The biaxial strain in the (0001) plane at which the density of TaWMoN3 (R3) reaches 12.87 g/cm³, within 0.04 g/cm³, is sought. It is determined by calculations with PET-MAD-S 1.6 in UPET 0.3.1. The available settings are restricted to 0, +1.5, +3 and +4.5 %.

The first run, at 0 %, gives 13.46 g/cm³. A value that is too high has been obtained up to this point. Given that stretching a crystal usually lowers its density, the next run is made at +1.5 %. The result is 13.18 g/cm³.

On a straight line through the last two results the target lies near +3.2 %. This is approximated by +3 %, which gives 12.89 g/cm³. The result agrees with the target, 12.87 g/cm³, to within the tolerance. The search is therefore stopped.